Calculations with PET-OMat-S in UPET, done one candidate at a time, are used to find which of 10 crystals that contain germanium has a mean nearest-neighbour distance of 2.3369 Å within 0.0300 Å. The table lists the candidates with their known mean atomic masses.

\begin{tabular}{lr}
\hline
candidate & mean atomic mass (u) \\
\hline
Co7PtSiGe7 (Cm) & 71.5 \\
NiPdSiGe (Pm) & 66.5 \\
Si5Ge2Sn3 (Cm) & 64.2 \\
TiNiGe (Pnma) & 59.7 \\
CdNi4Ge (P-6m2) & 70.0 \\
Si2GeN4 (P2\_1/m) & 26.4 \\
Ga2GeC (P6\_3/mmc) & 56.0 \\
Ge4PbC5 (R3m) & 55.8 \\
Zr3HfSi6Ge2 (C2) & 63.8 \\
Ge3Sn5 (P-43m) & 101.4 \\
\hline
\end{tabular}

The choice is guided by earlier results for crystals that contain germanium: those with a higher mean atomic mass mostly have a larger mean nearest-neighbour distance.

Starting with TiNiGe gives 2.4529 Å. With the result too high, Ge4PbC5 is chosen for its lower mean atomic mass of 55.8 u. It returns 2.0079 Å. Since the result falls short of the target, Ga2GeC follows, its mean atomic mass being higher at 56.0 u. The result is 2.3389 Å. With this result, the crystal sought has been found, and the search stops after three runs.